## Searching crystals that contain aluminium for a desired estimated Vickers hardness

Using PBE in VASP, we went through 11 crystals that contain aluminium one candidate at a time, looking for one with an estimated Vickers hardness of 9.1 GPa, within 0.1 GPa. Each candidate's bulk modulus is already available from earlier calculations, and we list these values here.

\begin{tabular}{lr}
\hline
candidate & bulk modulus (GPa) \\
\hline
Al2AsP (P3m1) & 74.55 \\
AlGaIn2AsP3 (Cm) & 65.38 \\
AlInSbAs (Pm) & 48.22 \\
AlGa3Sb2P2 (Amm2) & 58.91 \\
Al3Ga2InSb6 (P31m) & 45.57 \\
Al2Ga3Sb2As3 (I-4m2) & 55.21 \\
Al3GaIn2Sb6 (P3m1) & 43.10 \\
AlIn2As2P (P3m1) & 58.99 \\
GaAlSb2 (R3m) & 47.07 \\
AlIn3N4 (P3m1) & 134.31 \\
Al3SbAsP (Cm) & 64.52 \\
\hline
\end{tabular}

Earlier results for crystals that contain aluminium show that those with a higher bulk modulus mostly have a higher estimated Vickers hardness, and we use this to guide the choice among them.

The search starts with Al3GaIn2Sb6, which gives 3.6 GPa.

Since the value is too low, the next candidate should have a higher bulk modulus. We chose AlIn3N4, with 134.31 GPa, and found 9.1 GPa.

This is close enough to 9.1 GPa to satisfy the tolerance, and we take this crystal as the result.